### Maximum atomic spin moment of Co4Ni5Cu3 (Pmm2) tuned by pressure

The question was at which pressure the maximum atomic spin moment of Co4Ni5Cu3 (Pmm2) came to 1.597 μB, within 0.005 μB. This was answered by AM05 calculations in SIESTA. Structures used here came from an earlier relaxation with r2SCAN. The runs were limited to 0, 5, 10, 15 and 20 GPa. No other settings were possible.

The first run, at 20 GPa, gave 1.572 μB. The result of the first run, made at an end of the range of settings, was too low. That left only the settings on one side. 10 GPa was tried next and gave 1.621 μB. A straight line through the last two runs reached the target at about 14.9 GPa. The nearest available setting was 15 GPa, which gave 1.597 μB. This result was close enough to the target of 1.597 μB, within the tolerance, and the search was finished.